Dependence of the Debye temperature of ScSb (rock salt) on share of Sb replaced by As

The share of Sb replaced by As at which ScSb (rock salt) attains a Debye temperature of 412.40 K, within 6.00 K, is sought through calculations with PBEsol in VASP. Values exist only at 0, 25, 50, 75 and 100 %, with no intermediate settings.

The search starts at 50 %, with 341.87 K.

This is too low, and the direction is not yet known, so a second run is made at 100 %, giving 410.62 K. The target of 412.40 K is thus met within the tolerance.